Locating a specified band gap among crystals of space group R3

This memo records a search among 13 crystals of space group R3 for a band gap of 2.518 eV within 0.200 eV, calculating one candidate at a time with PBE in GPAW. The geometries used here come from an earlier relaxation with PBEsol.

Each candidate's mean atomic mass is available in advance, as listed:

| candidate | mean atomic mass (u) |
|---|---|
| AlGa5As4P2 | 61.44 |
| Si5SnC6 | 27.60 |
| Ga5InSb6 | 99.50 |
| YAl2GaO6 | 30.86 |
| Sc2AlGaO6 | 28.26 |
| LiNbO3 | 29.57 |
| LuAlGa2O6 | 43.74 |
| Ga5InP6 | 54.11 |
| Fe3RuPb4 | 137.18 |
| MnBe3Au3Hg | 109.18 |
| Ga5InAs6 | 76.08 |
| Ti3InO6 | 35.44 |
| ScAlGa2Se6 | 68.52 |

Earlier results for crystals of space group R3 show that a higher mean atomic mass mostly goes with a smaller band gap. This guides the choice among crystals of space group R3.

1. First run: Ga5InP6, giving 1.308 eV.
2. Since the value falls short of the target, LiNbO3 is chosen next for its lower mean atomic mass of 29.57 u. Result: 2.475 eV.

This crystal is the one sought. The search is complete.